### The volume per atom at which Pd (bcc) attains a chosen pressure

Here the question is at which volume per atom the pressure of Pd (bcc) comes to 7.4 GPa (within 2.0 GPa). Calculations with BLYP in the unnamed plane-wave code provide the answer. Runs are available at 14.521, 15.181, 15.548, 17.161 and 18.482 Å³ and at no other settings.

A first run at 17.161 Å³ returns −4.6 GPa. The value so far is too low. Since a smaller volume means a higher pressure, the next run moved to 15.181 Å³, which gave 13.6 GPa. The linear estimate based on the last two runs is about 15.86 Å³. Running at 15.548 Å³, the nearest setting on offer, gives 8.7 GPa. The result falls within the tolerance, so this setting is the one we keep.